Sought is the biaxial strain in the (001) plane at which Zr2HfCo6Si6 (C2/m) has a volume per atom of 13.509 Å³, within 0.010 Å³. Calculations with CHGNet 0.3.0 in the chgnet package are used. Only -1.6, -0.8, 0, +0.8 and +1.6 % are supported as settings for new runs.

A first run is made at 0 %, giving 13.473 Å³. It is known that stretching a crystal usually gives it more volume. With the current value too low, +1.6 % was therefore chosen next, and 13.618 Å³ was obtained. As the target is bracketed by 0 % and +1.6 %, the intermediate setting +0.8 % is taken. It gives 13.543 Å³. No setting meets the target. The target of 13.509 Å³ lies between the results for the neighbouring settings 0 % and +0.8 %, but neither result is within the tolerance. The closest is +0.8 %, with 13.543 Å³. A straight-line interpolation between the two reaches the target at about +0.41 %.